Goal: among 10 selenium-doped crystals, find one with a change in volume per atom of -2.521 % (tolerance 0.400 %). Each candidate is calculated separately in the unnamed code at the r2SCAN+rVV10 level. Listed here: distance to the site's neighbours for every candidate, taken from earlier calculations.

```
candidate	crystal structure	defect	mean distance to neighbours (Å)
GeS2	P4_2/nmc	Se-doped, cell of 24 atoms	2.355
TlI	Cmcm	Se-doped, cell of 24 atoms	3.268
Ga2TeS2	I4_1md	Se-doped, cell of 30 atoms	2.369
K2BrClO6	R3m	Se-doped, cell of 40 atoms	1.664
Bi4Te3	R-3m	Se-doped, cell of 28 atoms	2.903
HgTe	zinc blende	Se-doped, cell of 32 atoms	2.955
C	R-3m	Se-doped, cell of 52 atoms	1.848
SrBi2O4	C2/m	Se-doped, cell of 28 atoms	2.584
GaN	zinc blende	Se-doped, cell of 32 atoms	2.204
Ge3N4	P6_3/m	Se-doped, cell of 42 atoms	1.984
```

For selenium-doped crystals, earlier results link a larger distance to the site's neighbours with a smaller change in volume per atom in most cases. Candidates are picked with this in mind. For Se-doped HgTe, taken first, the change in volume per atom is -1.050 %. The result is above target. Next comes Se-doped TlI, whose distance to the site's neighbours is larger at 3.268 Å, and it gives -2.658 %. This crystal fits the target, and the search ends after two runs.